Calculations with PBEsol in GPAW 26.7.0 were run on one candidate at a time to find which of 10 films that contain gallium had an electron affinity of 4.47 eV, within 0.02 eV. Before these calculations, the structures had been relaxed with PBE.

Values of band gap for each candidate, taken from earlier calculations, were as follows.

```
candidate         crystal structure                     film  band gap (eV)
Ga5SbP4(100)                   Imm2                    8.0 Å            1.1
GaIn2SbP2(11-20)               P3m1                    6.4 Å            0.5
Al2GaAs3(100)                     –  10 Å, As at the surface            0.8
Al2GaInP4(010)                   Cm                    7.9 Å            1.4
GaInN2(100)                  Pmn2_1                    6.8 Å            0.9
AlGa3AsP3(010)                   Cm                    9.8 Å            1.0
AlGaInN3(100)                     –  10 Å, Ga at the surface            1.0
ScGaN2(11-20)                  P3m1                    5.1 Å            1.5
AlGaSbP(11-20)                  R3m                    6.2 Å            0.1
GaInAs2(11-20)                 P3m1                   10.5 Å            0.8
```

The choice was guided by earlier results for films that contain gallium: in most of them, a larger band gap came with a smaller electron affinity.

The first calculation, for Al2GaInP4(010), gave 4.11 eV.

The result was below the target, so the next candidate had a smaller band gap. This was Ga5SbP4(100) (1.1 eV), which gave 4.08 eV.

Contrary to the rule of thumb, Ga5SbP4(100) moved the result away from the target. This showed that band gap alone did not decide the outcome, and the search went on. Since the last result fell short of the target, Al2GaAs3(100) was tried next, as its band gap of 0.8 eV was smaller. It gave 4.46 eV.

This crystal was accepted as the one sought, which ended the search.